# Selecting crystals that contain gallium by Fermi velocity

The task is to identify which of 10 crystals that contain gallium has a Fermi velocity within 0.20 ×10⁵ m/s of 4.51 ×10⁵ m/s, calculating the Fermi velocity with LDA in GPAW 26.7.0 for one candidate at a time.

The table below lists the volume per atom of every candidate, taken from earlier calculations.

| candidate | structure | volume per atom (Å³) |
|---|---|---|
| GaS | NiAs type | 17.182 |
| LiMg2Ga | Heusler | 17.387 |
| BeGaCo2 | Heusler | 9.897 |
| GaRu | CsCl type | 13.098 |
| LiGaAg2 | Heusler | 14.640 |
| ScGa2 | P6/mmm | 16.608 |
| TiGaCu2 | Heusler | 12.721 |
| GaBi | NiAs type | 24.811 |
| LiGa2Ir | Heusler | 13.316 |
| GaFeCo2 | Heusler | 10.912 |

For crystals that contain gallium, earlier results indicate that the Fermi velocity is mostly higher where the volume per atom is larger. The choice of candidates follows this trend.

We start with GaBi: 9.03 ×10⁵ m/s.

Since the value is above the target, the next candidate has a smaller volume per atom: LiMg2Ga at 17.387 Å³, giving 6.71 ×10⁵ m/s.

A straight line through the last two results puts the target at a volume per atom of about 10.347 Å³. Of the remaining crystals, BeGaCo2 comes nearest (9.897 Å³) and gives 4.06 ×10⁵ m/s.

The last two results, on a straight line, place the target near a volume per atom of 11.169 Å³. We take GaFeCo2, the closest of the rest at 10.912 Å³, and obtain 4.63 ×10⁵ m/s.

With this result the crystal in question is found, after four runs.